### Co3Cu3Sn2 (Pmm2): uniaxial stress controlled by strain along [100] under uniaxial stress

We look for the strain along [100] under uniaxial stress that brings the uniaxial stress of Co3Cu3Sn2 (Pmm2) to −1.20 GPa, within 0.20 GPa, using SevenNet-0 calculations in SevenNet. The accessible settings are limited to -2.4, -1.2, +1.2 and +2.4 %.

At −2.4 % the first run gives −2.58 GPa. The result so far is too low. As more stretching needs more tensile stress, the search moves to −1.2 %, which yields −1.20 GPa. This lies within the tolerance of the target, so no further run is needed. Total: two runs.